Crystals that contain arsenic: screening by shear modulus

11 crystals that contain arsenic. Looking for a shear modulus of 28.7 GPa (within 0.4 GPa). One calculation per candidate, SevenNet-l3i5 in SevenNet. Each candidate already has a calculated volume per atom. The values are below.

```
candidate   structure  volume per atom (Å³)
GaAlAs2        P4/mmm                19.002
In6As5P          P3m1                29.125
InAs         wurtzite                29.548
Al2SbAs          P3m1                26.948
In5SbAs3P         R3m                30.386
Al2BSb2As        P3m1                24.027
Al4SbAs3         Amm2                25.472
GaB2As3          P3m1                16.246
In4As3P          Cmmm                23.223
SrCa2As2        P-3m1                31.171
In5Sb2As2P       Imm2                31.546
```

Earlier results on crystals that contain arsenic: as the volume per atom rises, the shear modulus mostly falls. A larger volume per atom usually means a lower shear modulus. This guides which candidate to try.

1. Run 1 is In6As5P. Its shear modulus comes out at 23.0 GPa.
2. This is below the target, so a crystal with a smaller volume per atom is next: Al4SbAs3, with 25.472 Å³. It gives 28.4 GPa.

The crystal we looked for is found. The search ends.